The question here is at which share of Se replaced by S the volume per atom of Ga2TeSe (P-6m2) reaches 26.58 Å³, within 0.08 Å³. We answer it with PBE+D3(BJ) calculations in VASP 6.6.1. Runs can only be done at the following settings: 0, 25, 50, 75 and 100 %.

The first result, at 100 %, is 25.67 Å³. With the first run at one end of the range and its value too low, the remaining choices all lie on one side. Running 75 % gives 26.04 Å³. A linear estimate from the last two runs gives about 39 %. The nearest setting we can use is 50 %, and it gives 26.43 Å³. We are closer but not yet there, so the next run goes further, to 25 %. It gives 26.83 Å³. No setting hits the target here. 25 % and 50 % sit next to each other and their results bracket 26.58 Å³, yet both miss the tolerance. The nearest one is 50 %, at 26.43 Å³, and interpolating linearly between them puts the target at roughly 41 %.

Here are all the runs described above, in the order we did them:

```
share replaced (%)  volume per atom (Å³)
100                                25.67
75                                 26.04
50                                 26.43
25                                 26.83
```